### Search over biaxial strain in the (110) plane for a target volume per atom of MoB (I4_1/amd)

Calculations with PET-OMAD-S in UPET 0.3.1 are used to find the biaxial strain in the (110) plane at which the volume per atom of MoB (I4_1/amd) comes to 9.71 Å³, within 0.03 Å³. For this question, results can be obtained at -3.6, -2.4, -1.2 and 0 % only.

A first run was made at -1.2 %, giving 9.99 Å³. Because stretching a crystal usually gives it more volume, a value that is too high indicates on which side the next setting should lie. The run is therefore made with -3.6 %. It gives 9.64 Å³.

As the target is enclosed by the runs at -3.6 % and -1.2 %, the setting -2.4 % between them was chosen. It gave 9.81 Å³. With -3.6 %, the closest result of 9.64 Å³ is obtained, but it is not within the tolerance. The target of 9.71 Å³ is enclosed by the results for the neighbouring settings -3.6 % and -2.4 %. If a straight line is drawn between these two results, the target is reached at about -3.1 %.